Tuning the transverse strain of AlGa2In2N5 (C222_1) by strain along [010] under uniaxial stress

Using PBE in VASP, we search for the strain along [010] under uniaxial stress at which AlGa2In2N5 (C222_1) has a transverse strain of 0.16 %, to within 0.04 %. Calculations are available only at -1, -0.5, +0.5 and +1 %.

Starting at +1 %, we obtain -0.38 %. The value so far is too low. Since a crystal that is stretched in one direction usually shrinks across it, the next run used +0.5 %, which gave -0.19 %. The linear estimate from the last two runs places the target near -0.42 %. We run at -0.5 %, the closest available setting, and obtain 0.18 %. This value falls within the tolerance, and no further runs are needed.

In order of execution, the runs are as follows.

| strain (%) | transverse strain (%) |
|---|---|
| 1 | -0.38 |
| 0.5 | -0.19 |
| -0.5 | 0.18 |